## Target effective electron mass: candidates among sheets that contain selenium

Which of 12 sheets that contain selenium has an effective electron mass of 0.148 mₑ, within 0.020 mₑ? We calculate the effective electron mass one candidate at a time with LDA in CP2K.

Earlier calculations give the minimum direct gap of each candidate:

| candidate | form | minimum direct gap (eV) |
|---|---|---|
| ZnSnSe2 | single layer | 1.266 |
| SnSe2 | 5 layers | 0.831 |
| MoSe2 | 2 layers | 1.546 |
| GaInSe2 | 4 layers | 0.605 |
| SnSb2Te2Se2 | single layer | 0.520 |
| Bi2Se3 | 3 layers | 0.328 |
| AlSe | 3 layers | 2.223 |
| Ga4Se3S | 2 layers | 1.638 |
| Sc2TeSeS | single layer | 1.230 |
| BiPTe2Se | single layer | 0.908 |
| Al4TeSeS2 | single layer | 1.392 |
| BiSbTe2Se | 2 layers | 0.468 |

Earlier results for sheets that contain selenium show that those with a larger minimum direct gap mostly have a larger effective electron mass. This guides the choice of candidates.

The first candidate is ZnSnSe2, and its effective electron mass comes out as 0.385 mₑ. To bring the value down, the next candidate has a smaller minimum direct gap. This is GaInSe2 at 0.605 eV, giving 0.135 mₑ. With this, the crystal that was looked for is found.